To settle which biaxial strain in the (001) plane yields a density of 5.186 g/cm³ for SiGeO4 (I4_1md), within 0.007 g/cm³, a series of CHGNet 0.3.0 calculations was run in the chgnet package. Because runs can only be performed at -1, -0.5, 0, +0.5 and +1 %, the question comes down to choosing among these settings.

The first run, at 0 %, gives 5.149 g/cm³.
So far the result is too low. Physics offers a guide here: stretching a crystal usually lowers its density. Following that hint, the next run uses -0.5 % and yields 5.182 g/cm³.
The result sits close enough to the target to count as a hit, and the search finishes after two runs.